The target is a mean nearest-neighbour distance of 2.5156 Å for Zn2TeSe (R3m), with a tolerance of 0.0010 Å. The setting varied is the biaxial strain in the (0001) plane. Each run uses PBE in VASP 6.6.1. Runs were possible only at the settings -3, -2, -1 and 0 %.

Run one is at 0 %, with a result of 2.5340 Å.

The result so far is too high. It is known that stretching a crystal usually moves its atoms apart. The next run therefore uses −1 %. It gives 2.5251 Å.

By a linear estimate, the target lies at roughly −2.1 %. The run is made at −2 %, the nearest available setting. It returns 2.5163 Å.

This is close enough to the target value of 2.5156 Å. The search therefore ends.